## How the strain along [111] under uniaxial stress changes the minimum direct gap of BeS (zinc blende)

Which strain along [111] under uniaxial stress gives BeS (zinc blende) a minimum direct gap of 5.428 eV? We accept any result within 0.020 eV. To find out, we run LDA calculations in VASP. Only the following settings can be chosen for a run: 0, +0.8, +1.6 and +2.4 %.

The first run is at +2.4 %. It gives 5.102 eV. A result that is too low at the outermost setting leaves only one direction open. The subsequent run therefore used +0.8 %, for which the value was 5.424 eV. We have hit the target within the tolerance. The search is over.